The target is a Fermi velocity of 8.368 ×10⁵ m/s for Ag3Pt (Cu3Au type), within 0.010 ×10⁵ m/s. We calculate with PBEsol in GPAW to locate the biaxial strain in the (001) plane that gives it. Runs are available at 0, +0.75, +1.5 and +2.25 % and at no other setting.

We start at 0 % and obtain 8.209 ×10⁵ m/s.
The opening run at the edge of the range returns a value below the target. That leaves settings on one side only, and +1.5 % comes next, with a result of 8.364 ×10⁵ m/s.
This is within the tolerance, so the search ends.